# Search over share of As replaced by P for a target band gap of Ga3SbAs2 (Imm2)

The aim was to find the share of As replaced by P at which the band gap of Ga3SbAs2 (Imm2) reached 0.50 eV, within 0.02 eV. This was determined by calculations with PBEsol in VASP 6.6.1. The calculations were restricted to 25, 50, 75 and 100 %, and no other settings were available.

The first run, at 50 %, gave 0.34 eV. The result fell short of the target. With only one run, the direction of change was not yet known, so a further run was made at 25 %, which gave 0.21 eV. A linear estimate put the target at approximately 81 %. The closest setting that could be used was 75 %, where the result was 0.50 eV. This value satisfied the tolerance set for the target, and the search finished after three runs in total.